Matching a target density within crystals of three elements

Task: among 13 crystals of three elements, find one with a density of 4.89 g/cm³, within 0.30 g/cm³. I compute one candidate at a time, using PBEsol in GPAW 26.7.0.

Each candidate with its known mean atomic mass:

```
candidate  structure  mean atomic mass (u)
ZrMoN2        P4/mmm                 53.80
ZrTiSe4       P4/mmm                 75.83
Al2B3As5          Cm                 46.10
Co5AuSn2        Amm2                 91.13
LuAuSi         P-6m2                133.34
AlGaCo2       P4/mmm                 53.64
ZnAlGe          P4mm                 55.00
ScNbSi4       I4/mmm                 41.70
Mg2CdAu      Heusler                 89.50
SiGe2Pb           Cm                 95.14
VW3Si8          Cmmm                 68.93
Al3AsP2        I-4m2                 36.30
AuSbSe2         P3m1                119.17
```

For crystals of three elements, I know from earlier results that the density is mostly higher when the mean atomic mass is higher. I pick candidates accordingly. Al3AsP2 comes first. It gives 2.83 g/cm³. Too low a result was obtained, and the next candidate, ZrMoN2, was picked for its higher mean atomic mass of 53.80 u. Its result is 8.30 g/cm³. A linear estimate gives a mean atomic mass of about 42.89 u. Among the remaining candidates, ScNbSi4 is closest with 41.70 u. It gives 4.04 g/cm³. A straight line through the last two results puts the target at a mean atomic mass of about 44.11 u. Of those left, Al2B3As5 comes nearest, at 46.10 u. It gives 4.51 g/cm³. Below target. The next choice is AlGaCo2, with a higher mean atomic mass of 53.64 u, giving 7.75 g/cm³. I found no match. From the results so far and the rule behind the search, the crystal I want should have a mean atomic mass between 46.10 u and 53.64 u, but none of the untried candidates falls in that range. The closest was Al2B3As5, at 4.51 g/cm³.